At which pressure does the lattice parameter a of BaZrN2 (P4/nmm) reach 4.0397 Å, within 0.0060 Å? Calculations with PBEsol in the unnamed code are used to answer this question. Within this study, a crystal can be computed at 0, 4, 8, 12 and 16 GPa only.

The first run, at 8 GPa, gives 4.0693 Å.

It is well established that pressure usually shortens the lattice parameters. As the current result was too high, the setting 12 GPa was the sensible next choice, and it returned 4.0402 Å.

The result falls within the tolerance, which concludes the search.